### Screening tellurium-doped crystals that contain bromine for a target change in volume per atom

Using PBE+D3(BJ) in VASP, we calculate the change in volume per atom of 12 tellurium-doped crystals that contain bromine one by one until one reaches -0.5 % within 0.1 %. Earlier calculations give the distance to the site's neighbours of each candidate, as the table lists.

| candidate | crystal structure | defect | mean distance to neighbours (Å) |
|---|---|---|---|
| MgCdI2Br2 | Pmm2 | Te-doped, cell of 24 atoms | 2.763 |
| CuIBr | P-4m2 | Te-doped, cell of 24 atoms | 2.525 |
| SbSBr | Pnma | Te-doped, cell of 24 atoms | 3.001 |
| In2PBr | Pmn2_1 | Te-doped, cell of 32 atoms | 2.788 |
| CdHgBr4 | P-4m2 | Te-doped, +0.75% biaxial strain in the (001) plane, cell of 24 atoms | 2.706 |
| SbBr3 | C2/m | Te-doped, cell of 32 atoms | 2.949 |
| Ti2BrN2Cl | R3m | Te-doped, cell of 24 atoms | 3.051 |
| Ta2PdBr3N3 | Cm | Te-doped, cell of 27 atoms | 2.849 |
| Sr2CuBr2O2 | I4/mmm | Te-doped, cell of 35 atoms | 3.080 |
| IrRuBr6 | P-31m | Te-doped, cell of 24 atoms | 2.555 |
| LuScBr2O2 | P4mm | Te-doped, cell of 24 atoms | 3.374 |
| RuBr3 | P6_3/mcm | Te-doped, cell of 24 atoms | 2.532 |

The search draws on earlier results for tellurium-doped crystals that contain bromine, in which the change in volume per atom is mostly larger where the distance to the site's neighbours is larger.

The first candidate is Te-doped SbSBr, and its change in volume per atom comes out as 0.2 %. Since the value lies above the target, we choose a smaller distance to the site's neighbours and calculate Te-doped Ta2PdBr3N3 (2.849 Å), which gives 0.4 %. Contrary to the rule of thumb, Te-doped Ta2PdBr3N3 takes the value further from the target. The distance to the site's neighbours alone does not decide the outcome, and we continue. Since the value lies above the target, we choose a smaller distance to the site's neighbours and calculate Te-doped CdHgBr4 (2.706 Å), which gives 0.3 %. The result exceeds the target. We therefore pick Te-doped RuBr3, whose distance to the site's neighbours is smaller at 2.532 Å, and obtain -0.7 %. From a linear estimate, the target lies at a distance to the site's neighbours of about 2.567 Å. Among the candidates left, Te-doped IrRuBr6 is closest with 2.555 Å, giving -0.5 %. With this result the search finds its crystal and stops after five runs.